For Ag (fcc), the aim is a transverse strain of -0.57 % within 0.10 %. The strain along [110] under uniaxial stress is varied, and each setting is calculated with PBEsol in SIESTA 5.4.2. The calculations are restricted to the following settings: -3, -1.5, +1.5 and +3 %.

The initial setting is +3 %, and it gives -1.21 %. Because a crystal that is stretched in one direction usually shrinks across it, a result that is too low tells us which side of the range to try next. We therefore choose -1.5 % and obtain 0.53 %. A straight line through the last two runs reaches the target at about +1.3 %. The nearest available setting is +1.5 %, which gives -0.59 %. The search is therefore complete after three runs.